Runs with PBEsol in VASP determine the biaxial strain in the (001) plane at which Al3Cu3Ru4 (Cm) has a density of 8.70 g/cm³, within 0.01 g/cm³. Runs are possible at -0.8, 0, +0.8 and +1.6 % only.

The search begins at 0 %, which yields 8.65 g/cm³. The current value is too low. It is known that stretching a crystal usually lowers its density. This points the search to −0.8 %, and the run there gives 8.70 g/cm³. This result is close enough to 8.70 g/cm³, and the search ends after two runs.